Target for this search: an effective hole mass of 0.31 mₑ, within 0.05 mₑ, among 12 crystals that contain zinc. The candidates are calculated one by one with LDA in CP2K 2026.2. The structures used here are those obtained from a relaxation with PBE. The table below lists the band gap of the candidates, taken from previous calculations.

```
candidate,band gap (eV)
Zn2As2O7 (C2/m),1.6
ZrTiZn2O6 (R3),3.2
LaZnTlMoO6 (F-43m),1.4
MgZn4O5 (R3m),0.8
Zn2P2O7 (C2/m),3.4
ZnO (P6_3mc),0.6
MgZn4O5 (I-4m2),0.9
Sc2ZnO4 (spinel),2.8
Zn6Te5S (Cm),0.6
ZnPb2Te2S (P3m1),0.7
ScZnInO4 (R3m),1.6
Zn3Ga2O6 (R3m),0.8
```

In earlier work on crystals that contain zinc, crystals with a larger band gap have mostly shown a larger effective hole mass. The next candidate is chosen with this in mind. The search began with ScZnInO4. Its effective hole mass came out as 1.94 mₑ. The value lies above the target. The next calculation was for ZnO, which has a smaller band gap (0.6 eV), and the result was 0.32 mₑ. The result matches the target of 0.31 mₑ, so this is the crystal that was looked for. The search took two runs.